### Screening of crystals that contain bromine for a target maximum zone-centre phonon frequency without LO shift

This record covers a search among 10 crystals that contain bromine for a maximum zone-centre phonon frequency without LO shift of 131.0 cm⁻¹ within 10.0 cm⁻¹. The maximum zone-centre phonon frequency without LO shift of each candidate was calculated individually, using LDA in CP2K 2026.2.

Earlier calculations had given the following values of bulk modulus for the candidates.

| candidate | structure | bulk modulus (GPa) |
|---|---|---|
| RbKIBr | R3m | 17 |
| In2PBr | Pmn2_1 | 21 |
| Ca2PBr | P-6m2 | 40 |
| In2PBr | R3m | 26 |
| GaSBr | Pmmn | 31 |
| In3Br2Cl | P-6m2 | 20 |
| In2BrClO2 | Pmm2 | 39 |
| KTlBr2 | P-3m1 | 22 |
| Hg2AsBr | R3m | 36 |
| Ga2PBr | R3m | 30 |

The choice was guided by earlier results for crystals that contain bromine, among which a higher bulk modulus mostly went with a higher maximum zone-centre phonon frequency without LO shift. The search started with In2BrClO2, which gave 628.7 cm⁻¹. To bring the value down, a lower bulk modulus was needed. RbKIBr, at 17 GPa, was calculated and returned 133.9 cm⁻¹. This crystal fulfilled the target, 131.0 cm⁻¹, and the search ended after two runs.